## Tuning the volume per atom of GeSn (I-4m2) by pressure

The aim here is to find the pressure at which the volume per atom of GeSn (I-4m2) reaches 21.375 Å³, within 0.080 Å³. The calculations use PBEsol in GPAW. Calculations were possible only at 0, 2, 4 and 6 GPa.

Our first run is at 0 GPa, and it comes out at 22.506 Å³. The value so far is too high. Since pressure lowers the volume per atom, the next setting should lie on the side that corrects this, so we try 2 GPa, which gives 21.891 Å³. Drawing a straight line through the last two results, we expect the target at about 3.7 GPa. The nearest setting we can use is 4 GPa. It gives 21.357 Å³. That is close enough to the target of 21.375 Å³, and the search stops after three runs.